Using PET-OMat-S in UPET, candidates from 11 crystals of space group P3_121 that contain oxygen are calculated one after another until one has a lattice parameter a of 4.998 Å, within 0.050 Å. The mean atomic mass of each candidate is already known:

| candidate | mean atomic mass (u) |
|---|---|
| TiO2 | 26.6 |
| BaZnO2 | 58.7 |
| SnO2 | 50.2 |
| CaLi2SiO4 | 18.3 |
| GeO2 | 34.9 |
| HfO2 | 70.2 |
| ZrO2 | 41.1 |
| VO2 | 27.6 |
| CoPO4 | 25.7 |
| SiO2 | 20.0 |
| SrLi2SiO4 | 24.2 |

Earlier results for crystals of space group P3_121 that contain oxygen show that those with a higher mean atomic mass mostly have a larger lattice parameter a. This guides the choice here.

1. GeO2 is run first and yields 5.090 Å.
2. That is too high, so a crystal with a lower mean atomic mass is next: TiO2, at 26.6 u. It gives 5.765 Å.
3. Against the rule of thumb, TiO2 moved the result away from the target, so mean atomic mass alone does not decide. The search continues. As the result is too high, SiO2 is chosen next, its mean atomic mass of 20.0 u being lower. It produces 5.010 Å.

The match to 4.998 Å identifies this crystal as the one sought. Three runs were made in all.